### Matching the volume per atom of MgZn2Se3 (Imm2) to a target value through the strain along [001] under uniaxial stress

At which strain along [001] under uniaxial stress does the volume per atom of MgZn2Se3 (Imm2) come to 25.006 Å³, within 0.010 Å³? This is determined with PET-OMat-S in UPET. Calculations are available for 0, +1.5, +3 and +4.5 % only.

The first calculation, at 0 %, results in 24.715 Å³. It is known that stretching a crystal usually gives it more volume. As the current value is too low, +1.5 % is run next and gives 24.808 Å³. A linear estimate from the last two runs places the target at about +4.7 %, so the nearest available setting, +4.5 %, is used. It gives 25.001 Å³. With this, the tolerance is satisfied. In total, three runs were made.